The aim is to find, among 13 crystals that contain rhenium, a crystal with an elastic constant C13 of 237 GPa, to within 10 GPa. Each candidate is calculated in turn with PBEsol in VASP 6.6.1. Known formation energies from earlier calculations, one per candidate:

```json
[
  {"candidate": "Al2Re (CdI2 type)", "formation energy (eV/atom)": -0.1226},
  {"candidate": "Pt3Re (I4/mmm)", "formation energy (eV/atom)": -0.0622},
  {"candidate": "Re3W (P4/mmm)", "formation energy (eV/atom)": 0.2153},
  {"candidate": "Re2Si (I4/mmm)", "formation energy (eV/atom)": -0.2690},
  {"candidate": "TiTaRe2 (P4mm)", "formation energy (eV/atom)": -0.2140},
  {"candidate": "ReW3 (P4_2/mmc)", "formation energy (eV/atom)": 0.1303},
  {"candidate": "ReB2 (P6_3/mmc)", "formation energy (eV/atom)": -0.4506},
  {"candidate": "NaReO4 (I4_1/a)", "formation energy (eV/atom)": -1.7849},
  {"candidate": "Ni4Re (I4/m)", "formation energy (eV/atom)": -0.0752},
  {"candidate": "Ta2Re3 (R-3m)", "formation energy (eV/atom)": -0.1742},
  {"candidate": "NaReO4 (I4_1/amd)", "formation energy (eV/atom)": -1.7445},
  {"candidate": "NiPt2Re (P4/mmm)", "formation energy (eV/atom)": 0.1103},
  {"candidate": "NbRe2 (CdI2 type)", "formation energy (eV/atom)": -0.0226}
]
```

Earlier results for crystals that contain rhenium show that those with a higher formation energy mostly have a higher elastic constant C13. I use this to guide the choice.

My first run is for NaReO4 (I4_1/amd). The elastic constant C13 is 31 GPa. Below the target, so the next candidate should have a higher formation energy. TiTaRe2, at -0.2140 eV/atom, gives 195 GPa. Drawing a straight line through the last two points, I expect the target at a formation energy of roughly 0.1780 eV/atom. I pick Re3W (0.2153 eV/atom) and get 330 GPa. A linear estimate places the target at about -0.0804 eV/atom in formation energy. Among the remaining crystals, Ni4Re (-0.0752 eV/atom) is nearest. Its result is 225 GPa. A straight line through the last two results puts the target at a formation energy of about -0.0420 eV/atom. Of those left, NbRe2 comes nearest (-0.0226 eV/atom), and it gives 239 GPa. This crystal fits the requirement. Search complete.